## Selecting one of the crystals of the CsCl type by lattice parameter a

Which of 9 crystals of the CsCl type has a lattice parameter a of 2.8773 Å, within 0.0200 Å? To answer this, candidates are calculated one after another using PET-OMat-S in UPET 0.3.1.

The mean atomic mass is already known for every candidate and is listed below.

| candidate | mean atomic mass (u) |
|---|---|
| AlNi | 42.84 |
| AlPd | 66.70 |
| InCu | 89.18 |
| ScAg | 76.41 |
| CuPt | 129.31 |
| InAu | 155.89 |
| ZnO | 40.69 |
| InAg | 111.34 |
| FeRu | 78.46 |

In earlier work on crystals of the CsCl type, those with a higher mean atomic mass were mostly found to have a larger lattice parameter a. Candidates are picked with this in mind.

The first candidate is InAg, whose lattice parameter a comes out at 3.5110 Å.

With the value above the target, a candidate with a lower mean atomic mass is needed, and ZnO (40.69 u) gives 2.6975 Å.

Linear estimate from the last two results: mean atomic mass about 56.31 u. Closest remaining candidate: AlPd, at 66.70 u. Result: 3.0763 Å.

Drawing a straight line through the two latest results gives a mean atomic mass of about 53.04 u. AlNi, with 42.84 u, is the nearest of those remaining and gives 2.8858 Å.

This is the crystal that was sought, and the search ends here.